For Tl3AsSe3 (R3m), the question is which pressure brings the lattice parameter c to 7.1454 Å, within 0.0200 Å. This is answered by calculations with r2SCAN in VASP. Runs are limited to 0, 1, 2 and 3 GPa, and no intermediate settings are available.

At 2 GPa, the starting point, the result is 7.0431 Å. Physically, pressure usually shortens the lattice parameters. As the value so far is too low, the next run was made with 1 GPa, which yields 7.1068 Å.

Drawing a straight line through the two most recent points gives about 0.4 GPa for the target. The closest setting we can use is 0 GPa, and it yields 7.1912 Å. No setting meets the tolerance. The target of 7.1454 Å lies between the results for the neighbouring settings 0 GPa and 1 GPa, but neither is close enough. The closer of the two is 1 GPa, with 7.1068 Å, and a straight line between the two results reaches the target at about 0.5 GPa.